Among 14 crystals of 5 elements, one with a minimum direct gap of 2.6 eV, within 0.2 eV, was sought. Candidates were calculated one after another with mBJ, using VASP. All crystals were taken in structures that had already been relaxed with r2SCAN.

Each candidate's mean atomic mass had been known before the search and is given here.

\begin{tabular}{lr}
\hline
candidate & mean atomic mass (u) \\
\hline
MgSiGeSnN4 (Cm) & 37 \\
YTaNbInO8 (P2) & 50 \\
BaCaZrHfO6 (I-4) & 54 \\
BaMgZrHfO6 (I-4) & 53 \\
MgAg2SnTe3S (Cc) & 97 \\
Li2ZnGeTe2Se2 (P1) & 71 \\
Al2In4AsPN4 (Cm) & 56 \\
CaAlInTe2S2 (C2) & 72 \\
BaNaHfNbO6 (F-43m) & 53 \\
LuYScAlO6 (R3) & 43 \\
KSrZrNbO6 (P4/nmm) & 41 \\
ZnCu2GeTe2Se2 (P1) & 85 \\
Cd2Hg2TeSeS2 (Amm2) & 112 \\
RbKInAgCl6 (F-43m) & 56 \\
\hline
\end{tabular}

Earlier results for crystals of 5 elements showed that those with a higher mean atomic mass mostly had a smaller minimum direct gap, and this guided the choice of candidates.

The first candidate was Cd2Hg2TeSeS2, whose minimum direct gap came out as 0.6 eV. To raise the value, ZnCu2GeTe2Se2 was calculated next, its mean atomic mass being 85 u and thus lower. The result was 0.5 eV. Contrary to the rule of thumb, ZnCu2GeTe2Se2 gave a value further from the target. The mean atomic mass alone did not decide the outcome. Since the value fell short of the target, the next candidate was Al2In4AsPN4, with a lower mean atomic mass of 56 u. Its result was 0.2 eV. The value for Al2In4AsPN4 ran against the rule of thumb. The mean atomic mass was therefore not the only factor. To raise the value, MgSiGeSnN4 was calculated next, its mean atomic mass being 37 u and thus lower. The result was 2.5 eV. This crystal matched the target of 2.6 eV, and the search was ended after four runs.